Which of 8 crystals of space group Pmn2_1 has an estimated Vickers hardness of 8.16 GPa, within 0.20 GPa? I calculated the estimated Vickers hardness with PET-OMAD-S in UPET, one candidate at a time.

For each candidate, the mean nearest-neighbour distance is known from earlier calculations. Here are the values.

```json
[
  {"candidate": "In2AsP", "mean nearest-neighbour distance (Å)": 2.57},
  {"candidate": "Ge3C", "mean nearest-neighbour distance (Å)": 2.02},
  {"candidate": "SiGe7", "mean nearest-neighbour distance (Å)": 2.43},
  {"candidate": "Ga2AsP", "mean nearest-neighbour distance (Å)": 2.38},
  {"candidate": "Al2AsP", "mean nearest-neighbour distance (Å)": 2.39},
  {"candidate": "Si2Ge3Sn", "mean nearest-neighbour distance (Å)": 2.42},
  {"candidate": "Ge7Sn", "mean nearest-neighbour distance (Å)": 2.48},
  {"candidate": "In2SbAs", "mean nearest-neighbour distance (Å)": 2.68}
]
```

To pick the next candidate, I leaned on a pattern seen in earlier results for crystals of space group Pmn2_1: where the mean nearest-neighbour distance is larger, the estimated Vickers hardness is mostly lower.

First up is Al2AsP, with an estimated Vickers hardness of 5.86 GPa. Falling short of the target, I turned to a crystal with a smaller mean nearest-neighbour distance, Ge3C at 2.02 Å. It gives 8.86 GPa. Since the value is too high, I chose Ga2AsP, with a mean nearest-neighbour distance of 2.38 Å, which is larger. The result is 6.11 GPa. So the trail goes cold. The rule behind my search, read together with the values already in hand, points to a mean nearest-neighbour distance somewhere from 2.02 Å to 2.38 Å. None of the untried crystals has one there. Of everything I computed, Ge3C came nearest, with 8.86 GPa.